At which strain along [110] under uniaxial stress does the density of LaTeCl (P4/nmm) come to 5.95 g/cm³, within 0.01 g/cm³? This is determined with SCAN in VASP 6.6.1. Calculations are available for -3.6, -2.4, -1.2 and 0 % only.

A first run at -2.4 % gives 5.91 g/cm³.

The result is too low, and stretching a crystal usually lowers its density. The next setting is therefore -3.6 %, for which 5.95 g/cm³ is obtained. The target is thus met within the tolerance after two runs.